This section determines the thickness of a film with (110) faces at which SnSeS (Imma) attains an electron affinity of 5.12 eV, within 0.03 eV, using LDA calculations carried out in PySCF 2.15.1. Relaxation of the crystal structures had been carried out with PBE before the present calculations. Calculations are available at 5.4, 8.1, 10.8 and 13.5 Å and at no other settings.

At 13.5 Å, the starting point, the result is 5.65 eV.
Too high a value from the first run, made at the end of the available range, leaves only one direction open. The next run therefore uses 8.1 Å and gives 5.48 eV.
Moving the same way as before, but further, the next run at 5.4 Å gives 5.10 eV.
The search ends here. At 5.4 Å the value is 5.10 eV, close enough to 5.12 eV, and three runs were made in all.